## Solution: choosing one of the crystals that contain lanthanum by its bulk modulus

I want to find, among 8 crystals that contain lanthanum, one with a bulk modulus of 81 GPa within 6 GPa. Each candidate is calculated separately with MACE-MPA-0 in MACE 0.3.16. I start from the mean nearest-neighbour distances found in earlier calculations, listed here for each candidate.

| candidate | structure | mean nearest-neighbour distance (Å) |
|---|---|---|
| LaYTa2O8 | C2 | 1.99 |
| LiLaIn6 | P4/mmm | 3.21 |
| LaGaInPd | Cmmm | 2.78 |
| La2CdSi | Amm2 | 3.01 |
| CaLa2SiO6 | R-3 | 1.98 |
| YbLaTi2O6 | P4/mmm | 2.10 |
| AcLa7 | Fm-3m | 3.77 |
| La2NiSiO6 | P4/mmm | 2.00 |

Among crystals that contain lanthanum, a larger mean nearest-neighbour distance has mostly gone with a lower bulk modulus in earlier results, and this guides my choice. I begin with La2CdSi and get a bulk modulus of 45 GPa. The result is below the target. Next I try LaGaInPd, whose mean nearest-neighbour distance is smaller (2.78 Å), and obtain 68 GPa. The value is too low, so the next candidate is YbLaTi2O6, with a smaller mean nearest-neighbour distance of 2.10 Å. It yields 184 GPa. I made three runs in total. Taken together with the guiding rule, they narrow the mean nearest-neighbour distance of the wanted crystal to the range between 2.10 Å and 2.78 Å. Among the candidates still untried, none has a mean nearest-neighbour distance there, so I end the search without a result. The closest value was 68 GPa, for LaGaInPd.